In this example we want to find the pressure at which the Fermi velocity of Au (fcc) comes to 14.266 ×10⁵ m/s, within 0.008 ×10⁵ m/s. We answer this with calculations using r2SCAN in Quantum ESPRESSO. For these calculations we started from crystal structures that had been relaxed with PBEsol. Only 0, 2, 4 and 6 GPa are available as settings for the runs, and any answer must be chosen from among them.

At 0 GPa, the starting point of the search, the result is 14.164 ×10⁵ m/s. Since the first run sat at the edge of the available settings and its value was too low, all remaining candidates lie on one side. Of these, 2 GPa comes next, and it gives 14.216 ×10⁵ m/s. A linear estimate from the last two runs points to roughly 3.9 GPa. The nearest setting we can use is 4 GPa, which gives 14.266 ×10⁵ m/s. That result is close enough to the target, 14.266 ×10⁵ m/s, and the search ends after three runs.